This section determines the pressure at which NaLaHf2O6 (P4/mmm) attains a volume per atom of 12.977 Å³, with a tolerance of 0.030 Å³. All runs use PBE in CP2K. Runs are possible at 0, 3, 6 and 9 GPa and at no other setting.

A first calculation at 0 GPa gives 13.625 Å³. The current value is too high. Since pressure lowers the volume per atom, the setting should move accordingly. The next run uses 3 GPa. Its value is 13.398 Å³.

The last two runs define a straight line. It meets the target at roughly 8.6 GPa, so the next run is at 9 GPa. The value is 12.993 Å³. The tolerance is satisfied. The search therefore ends.

The following table gathers the runs just described. Their order is the order of execution.

| pressure (GPa) | volume per atom (Å³) |
|---|---|
| 0 | 13.625 |
| 3 | 13.398 |
| 9 | 12.993 |